Task: find the pressure at which the lattice parameter a of Co3RuSi8 (Cmmm) reaches 7.694 Å, within 0.008 Å. Calculations with PET-OMat-S in UPET answer this. Runs are possible only at 0, 2.5, 5 and 10 GPa.

The first run, at 0 GPa, gives 7.727 Å. Current value: too high. It is known that pressure usually shortens the lattice parameters. Accordingly, 5 GPa comes next and gives 7.641 Å.

Drawing a straight line through the last two results puts the target at about 1.9 GPa. The run at 2.5 GPa, the nearest setting, gives 7.691 Å. That is within the tolerance of the target, so the search ends.